## Target elastic constant C33 in crystals that contain gallium

The task is to find, among 12 crystals that contain gallium, one with an elastic constant C33 of 252.27 GPa, within 8.00 GPa. Candidates are calculated one by one with SevenNet-0 in SevenNet.

Earlier calculations give the mean nearest-neighbour distance for each candidate. The values are listed below.

<table>
<tr><th>candidate</th><th>structure</th><th>mean nearest-neighbour distance (Å)</th></tr>
<tr><td>Ga3CoCu</td><td>P3m1</td><td>2.4310</td></tr>
<tr><td>Zn2Ga2CdO6</td><td>R3m</td><td>1.9974</td></tr>
<tr><td>GaIn4AsP4</td><td>R3m</td><td>2.5254</td></tr>
<tr><td>Al2Ga3InSb6</td><td>P3m1</td><td>2.7065</td></tr>
<tr><td>Sc2GaInO6</td><td>P-3m1</td><td>2.0856</td></tr>
<tr><td>Sc2AlGaO6</td><td>P-6m2</td><td>1.9541</td></tr>
<tr><td>AlGaInSb3</td><td>P3m1</td><td>2.7236</td></tr>
<tr><td>GaBP2</td><td>P-4m2</td><td>2.1000</td></tr>
<tr><td>Al2Ga4SbN5</td><td>P3m1</td><td>2.0255</td></tr>
<tr><td>Ga5InSb6</td><td>R3</td><td>2.7085</td></tr>
<tr><td>Al3GaIn2P6</td><td>P31m</td><td>2.4092</td></tr>
<tr><td>Ga5SbP2N2</td><td>R3m</td><td>2.1704</td></tr>
</table>

Earlier results for crystals that contain gallium show that a larger mean nearest-neighbour distance mostly goes with a lower elastic constant C33. This guides the choice among these candidates.

1. First comes Al3GaIn2P6. The calculated elastic constant C33 is 133.98 GPa.
2. The result is below the target, so we pick a crystal with a smaller mean nearest-neighbour distance. This is Sc2AlGaO6, with 1.9541 Å. It yields 276.36 GPa.
3. A straight line through the two latest results hits the target at a mean nearest-neighbour distance of roughly 2.0311 Å. The best match left is Al2Ga4SbN5 with 2.0255 Å. Its value is 109.23 GPa.
4. A straight line through the last two results puts the target at a mean nearest-neighbour distance of about 1.9644 Å. Of the remaining candidates, Zn2Ga2CdO6 comes nearest, at 1.9974 Å. It gives 255.71 GPa.

Its result meets the target of 252.27 GPa. This crystal is the answer.